For GaInSbP (Pmm2), the mean nearest-neighbour distance should come to 2.551 Å, within 0.003 Å, and the task is to find the biaxial strain in the (100) plane that does this. Calculations are made with PBE in GPAW. The setup allows runs at -2.4, -1.2, 0, +1.2 and +2.4 %, with no settings in between or beyond these.

The run at 0 % comes out at 2.562 Å. So far the result is too high. It is known that stretching a crystal usually moves its atoms apart. That points to −2.4 % as the next setting, and it gives 2.539 Å. The straight line through the two latest points crosses the target at roughly −1.1 %. At −1.2 %, the nearest setting, the value is 2.550 Å. The target of 2.551 Å is now met within the tolerance, so the search ends after three runs.